## Search over biaxial strain in the (001) plane for a target mean nearest-neighbour distance of Ca2TiSiO6 (Fm-3m)

The mean nearest-neighbour distance of Ca2TiSiO6 (Fm-3m) was to be brought to 1.965 Å, within 0.001 Å, by choice of the biaxial strain in the (001) plane. The runs used r2SCAN in the unnamed code. The set of settings was fixed in advance at 0, +1.5, +3 and +4.5 %, so runs could be made at these values only.

The run at +4.5 % came first and gave 1.977 Å.

Because stretching a crystal usually moves its atoms apart and the value so far was too high, the setting +1.5 % was tried next. It gave 1.965 Å. That met the target of 1.965 Å within the tolerance, so the search stopped.